We search among 12 crystals of four elements for one with a formation energy of −1.88 eV/atom. A difference of 0.06 eV/atom is allowed. Each candidate is calculated in turn with PBE+D3(BJ) in GPAW 26.7.0. Each candidate's mean atomic mass is known in advance. It is listed below.

| candidate | structure | mean atomic mass (u) |
|---|---|---|
| TiNbW2Se8 | P3m1 | 95 |
| Pt2Sn2SeS7 | P3m1 | 78 |
| As4TeSe4O | Cm | 76 |
| Ti3Br5ClF6 | C2 | 46 |
| Ta2ReWS8 | Pmm2 | 82 |
| Ga2Tl2SeS3 | P3m1 | 90 |
| InSbTe2Se | P2_1/m | 114 |
| Al2SbPO8 | P222 | 28 |
| GaIn3Te2S2 | P3m1 | 92 |
| Ti2ReMoS8 | Pmm2 | 53 |
| Sb4Se3SI4 | Pm | 105 |
| Ga4In2Se3S3 | Cm | 70 |

Earlier results hold a useful hint for crystals of four elements. Those with a higher mean atomic mass tend to have a higher formation energy. So the mean atomic mass guides the search.

We begin with Ti2ReMoS8 and obtain −1.05 eV/atom. This lies above the target. So we move to a lower mean atomic mass. Al2SbPO8 has 28 u and gives −1.88 eV/atom. It is within the tolerance, so the search ends with this crystal.